We have 12 crystals that contain gallium. We want one with a band gap of 0.51 eV, give or take 0.05 eV. Each candidate is calculated separately with PBE+D3 in GPAW 26.7.0. The structures used here were not relaxed with the same method. They were relaxed beforehand with PBEsol.

Before starting, look at the mean atomic mass. The table gives it for all candidates.

\begin{tabular}{lr}
\hline
candidate & mean atomic mass (u) \\
\hline
Al2Ga2In4Sb3As5 (Amm2) & 87.0 \\
AlGaIn2S6 (P-6m2) & 51.9 \\
Ga3As2P (P6\_3mc) & 65.0 \\
GaAs (zinc blende) & 72.3 \\
Ga2SiGeO7 (Cm) & 32.0 \\
AlGaIn6P8 (Pm) & 64.6 \\
Al5GaAs6 (P31m) & 54.5 \\
Ga2In2AsP3 (Pmm2) & 67.1 \\
AlGaCu6 (Pmm2) & 59.7 \\
Ga2AsP (I-42d) & 61.3 \\
GaAgTeSe (P3m1) & 96.0 \\
Ga3In2Sb5 (Imm2) & 104.8 \\
\hline
\end{tabular}

Earlier work on crystals that contain gallium gives us a hint. If the mean atomic mass is higher, the band gap is mostly smaller. We follow this hint when choosing.

Our first choice is Ga2AsP. For it we obtain 1.24 eV. This result is too high. So we pick a crystal with a higher mean atomic mass. We choose GaAs, whose mean atomic mass is 72.3 u. It gives 0.53 eV. Here we have found the crystal we were looking for. No more candidates need checking.